At which strain along a shortest lattice vector under uniaxial stress does the band gap of InTeI (single layer) come to 1.99 eV, within 0.01 eV? I answered this with PBE calculations in GPAW 26.7.0. The available settings are 0, +0.75, +1.5 and +3 %. No runs are possible between or beyond these values.

I started at +1.5 %, which gave 1.94 eV. The result lies below the target, but one run says nothing about the direction, so I added a run at +0.75 %. That gave 1.97 eV. A straight line through the last two runs reaches the target at about +0.25 %. The nearest setting available is 0 %, and it gave 1.99 eV. Since this lies within the tolerance, no further runs were needed. The search took three runs in total.